Strain along [1-100] under uniaxial stress as a control on the volume per atom of Y2GaInO6 (P-6m2)

Calculations with PBEsol in VASP 6.6.1 serve to locate the strain along [1-100] under uniaxial stress at which Y2GaInO6 (P-6m2) reaches a volume per atom of 13.14 Å³, within 0.01 Å³. Runs are possible at -2, -1, 0, +1 and +2 % only, so the answer has to be one of these settings.

At +1 %, the first run yields 13.22 Å³. It is known that stretching a crystal usually gives it more volume. With the current value too high, this points to -1 %, and the result there is 13.14 Å³. This is within the tolerance, and the search ends after two runs.